### Matching a target band gap within crystals that contain hafnium

Search among 10 crystals that contain hafnium for a band gap of 3.61 eV within 0.10 eV, calculating one candidate at a time with TPSS in VASP. All structures had been relaxed with PBEsol before these calculations. Known mean atomic mass of the candidates:

| candidate | mean atomic mass (u) |
|---|---|
| HfTi (R-3m) | 113.2 |
| Hf2Ti3N5 (R-3m) | 57.1 |
| ZrHfTi2Ge4 (Pmm2) | 82.0 |
| Hf4Ta3NbRe4 (P2/m) | 174.5 |
| Zr2HfO6 (I4/mmm) | 50.8 |
| HfCoPtSi2 (I-4m2) | 97.7 |
| ZrHfS4 (Pc) | 66.3 |
| MgHfAl4N6 (Cm) | 32.9 |
| HfSiGe2O8 (Pmmm) | 40.0 |
| ZrHfNi2Sn2 (P-4m2) | 104.1 |

The choice is guided by earlier results for crystals that contain hafnium: where the mean atomic mass is higher, the band gap is mostly smaller. Beginning with HfTi, the result is 0.00 eV. The value lies below the target, and a candidate with a lower mean atomic mass is taken: HfSiGe2O8 (40.0 u), which gives 1.74 eV. That is too low, so the next candidate has a lower mean atomic mass: MgHfAl4N6, with 32.9 u. It gives 3.70 eV. This crystal lies within tolerance of the target, and the search is complete.